For MgZnO2 (P4/mmm), the biaxial strain in the (001) plane was sought at which the strain normal to the plane equalled -1.2 % to within 0.3 %. The strain normal to the plane was calculated with PBEsol using Quantum ESPRESSO. Only the settings -3, -1.5, +1.5 and +3 % were accessible to the calculations.

Starting at +3 %, the calculation gave a value of -2.4 %. The current value was too low, and because a crystal that is stretched in a plane usually gets thinner across it, the search turned to the side this implied. At +1.5 % the result was -1.3 %. The run at +1.5 % gave -1.3 %, which met the target of -1.2 %, so the search concluded after two runs.